Search among crystals of space group P3m1 that contain selenium for a target band gap

Among 11 crystals of space group P3m1 that contain selenium, a crystal with a band gap of 1.26 eV (tolerance 0.03 eV) is sought. Each candidate is calculated separately with PBE in ABINIT. Structures used in these calculations had been relaxed with PBEsol. The following table gives the mean atomic mass of every candidate, which is available in advance.

```
candidate	mean atomic mass (u)
Zn2TeSe	84.3
Hg2TeSe	151.9
ZnBeTeSe	70.2
ZnCd5Se4S2	84.0
Cd5HgSe6	103.0
CdPbTeSe	131.5
Cd3HgTe2Se2	118.9
ZnCdTeSe	96.1
Hg2SeS	128.1
Cd2TeSe	107.8
Hg4TeSe2S	140.0
```

Earlier results for crystals of space group P3m1 that contain selenium show that those with a higher mean atomic mass mostly have a smaller band gap. This guides the choice of candidates.

1. For Cd2TeSe, the first crystal calculated, the band gap comes out as 0.26 eV.
2. Below target. Selecting a lower mean atomic mass: ZnBeTeSe, mean atomic mass 70.2 u, result 1.26 eV.

The search is complete: the crystal sought has been identified after two runs.